Target density 11.9 g/cm³, tolerance 0.3 g/cm³, among 12 crystals that contain nitrogen. Calculations one candidate at a time, SevenNet-l3i5 in SevenNet.

Candidates with their known mean atomic mass:

| candidate | mean atomic mass (u) |
|---|---|
| Ta3NbN4O4 (Cm) | 62.98 |
| Ta4N5 (I4/m) | 88.20 |
| HfTiN (Cmmm) | 80.12 |
| Zr4TaV3C4N4 (P3m1) | 50.17 |
| Hf3N2 (R-3m) | 112.70 |
| Ni2NCl (P4_2) | 41.71 |
| ZrNb2N3 (C2/m) | 53.18 |
| YSc2In2N5 (Cm) | 47.85 |
| In3P2N (Immm) | 70.07 |
| CaLi4N2 (I4_1/amd) | 13.69 |
| Hf3CrN4 (Pm-3m) | 80.44 |
| HfMoN2 (C2/m) | 75.61 |

The choice of candidate relies on earlier results for crystals that contain nitrogen, in which a higher mean atomic mass mostly came with a higher density.

For YSc2In2N5, calculated first, the result is 6.2 g/cm³.

Since the value is below the target, Hf3CrN4 follows, with its higher mean atomic mass of 80.44 u. It gives 12.0 g/cm³.

That matches the target within tolerance. The search ends with this crystal.